The aim is to find, among 9 crystals of space group I-42m, one with a mean nearest-neighbour distance of 2.176 Å, within 0.030 Å. Candidates are calculated one after another with PBEsol in the unnamed plane-wave code.

For each candidate, the mean atomic mass is already available:

```
candidate	mean atomic mass (u)
BaCaHf2O6	63.0
Mo3P	79.7
Al4CN2O	20.5
Li4CuAg3S4	45.3
La4MnFe3Si4	74.2
CdCu2SnSe4	84.3
Li2CdSiTe4	83.1
Ta3GeO8	62.0
CdAg2SnTe4	119.7
```

In crystals of space group I-42m, as earlier results show, the mean nearest-neighbour distance mostly rises with the mean atomic mass: a higher mean atomic mass goes with a larger mean nearest-neighbour distance. This guides the search.

The first calculation, for Mo3P, gives 2.452 Å. That is too high, so the next candidate has a lower mean atomic mass: Ta3GeO8, with 62.0 u. It gives 1.970 Å. Joining the last two results by a straight line suggests a mean atomic mass of about 69.6 u. La4MnFe3Si4, at 74.2 u, is the nearest remaining candidate and gives 2.538 Å. The last two results, on a straight line, point to a mean atomic mass of about 66.4 u. Among those left, BaCaHf2O6 is closest with 63.0 u. Its result is 2.180 Å. The result meets the target value 2.176 Å. This crystal is the one sought, found after four runs.